**Screening crystals that contain gallium by minimum direct gap**

Which of 9 crystals that contain gallium has a minimum direct gap of 4.7 eV, to within 0.1 eV? The minimum direct gap is calculated for one candidate at a time, with r2SCAN in VASP.

Earlier calculations give the volume per atom of each candidate, as listed in the table below.

```
candidate    structure  volume per atom (Å³)
Ga3SbAsP          Imm2                 23.78
GaAgO2           I-42d                 13.61
Ga3SbP2           Imm2                 22.80
Al2GaSbAs2       I-4m2                 24.97
AlGaB2N4            Pm                  8.42
AlGaIn2Sb4          Cm                 32.07
GaAgO2        P6_3/mmc                 12.01
TaNb3Ga4O16         C2                 10.65
Ga4AsP3          I-42m                 20.81
```

Among crystals that contain gallium, a larger volume per atom has mostly gone with a smaller minimum direct gap in earlier results. This helps us decide which candidate to try.

1. We start with Ga3SbAsP. Its minimum direct gap is calculated to be 0.7 eV.
2. To bring the value up, we pick a crystal with a smaller volume per atom: AlGaB2N4, at 8.42 Å³. This gives 4.7 eV.

That matches the target of 4.7 eV within the tolerance, and the search is complete after two runs.